Target bulk modulus in crystals of space group Pm-3m that contain oxygen: candidate search

The question is which of 15 crystals of space group Pm-3m that contain oxygen reaches a bulk modulus of 159.60 GPa within 9.00 GPa. Calculations with MACE-MPA-0 in MACE address one candidate at a time.

The table below lists the mean nearest-neighbour distance of every candidate, taken from earlier calculations.

<table>
<tr><th>candidate</th><th>mean nearest-neighbour distance (Å)</th></tr>
<tr><td>Sc3InO</td><td>2.424</td></tr>
<tr><td>MnZn3O4</td><td>2.196</td></tr>
<tr><td>Y3GaO</td><td>2.552</td></tr>
<tr><td>K3AuO</td><td>2.853</td></tr>
<tr><td>Ca4Se3O</td><td>2.881</td></tr>
<tr><td>Hf3NbO8</td><td>2.189</td></tr>
<tr><td>Yb4S3O</td><td>2.732</td></tr>
<tr><td>Mg3CuO4</td><td>2.125</td></tr>
<tr><td>Sr3ZnO</td><td>2.808</td></tr>
<tr><td>Yb4SO3</td><td>2.509</td></tr>
<tr><td>NbO</td><td>2.124</td></tr>
<tr><td>Y3MgO</td><td>2.623</td></tr>
<tr><td>La3InO</td><td>2.742</td></tr>
<tr><td>Y3InO</td><td>2.611</td></tr>
<tr><td>Ba4S3O</td><td>3.146</td></tr>
</table>

The choice relies on earlier results for crystals of space group Pm-3m that contain oxygen: where the mean nearest-neighbour distance is larger, the bulk modulus is mostly lower.

Starting with K3AuO, the calculation gives 17.93 GPa. The value is too low. MnZn3O4, with a smaller mean nearest-neighbour distance of 2.196 Å, comes next and gives 166.88 GPa. This crystal satisfies the search for 159.60 GPa. Total: two runs.